The question here is what strain along [110] under uniaxial stress brings the band gap of NaLaHfSnO6 (I-4) to 4.823 eV, to within 0.003 eV. Calculations with r2SCAN in VASP 6.6.1 answer it. For this check, the available settings are -1.6, -0.8, 0, +0.8 and +1.6 %, so the answer has to come from one of those.

Run 1 at 0 % comes out at 4.816 eV. Below target. To see which way to go, the next run is at -1.6 %, with 4.838 eV. A linear estimate gives about -0.51 %. The closest available setting is -0.8 %, with 4.829 eV. This search ends without a match. The target, 4.823 eV, falls between the results for the neighbouring settings -0.8 % and 0 %, and neither is close enough. -0.8 % comes nearest, with 4.829 eV. A linear estimate puts the target at roughly -0.43 %.